# Progress report: biaxial strain in the (0001) plane and the mean nearest-neighbour distance of ZrHf3Se5S3 (P3m1)

I am looking for the biaxial strain in the (0001) plane at which the mean nearest-neighbour distance of ZrHf3Se5S3 (P3m1) comes to 2.615 Å (within 0.001 Å), using PBE+D3(BJ) in VASP. Runs are possible only at 0, +1.2, +2.4 and +3.6 %, so the answer has to come from these settings.

At 0 % I get 2.606 Å. The value so far was too low. Since stretching a crystal usually moves its atoms apart, I moved to +1.2 %, on the side this points to, and obtained 2.615 Å. That is close enough to the target of 2.615 Å, and the search ends here.